Tuning the density of NbN (rock salt) by pressure

At which pressure does the density of NbN (rock salt) reach 8.451 g/cm³, within 0.020 g/cm³? This was determined by PBE calculations in VASP. Results can be obtained at 0, 4, 8 and 12 GPa, but not at intermediate or further settings.

A first calculation at 0 GPa gives a value of 8.233 g/cm³. So far the value is too low. It is known that pressure raises the density. The search therefore continues with 4 GPa, and the result is 8.338 g/cm³. Fitting a straight line to the two most recent points suggests about 8.3 GPa. The closest setting that can be used is 8 GPa, where the result is 8.438 g/cm³. This agrees with the target of 8.451 g/cm³ within the tolerance, and the search ends after three runs.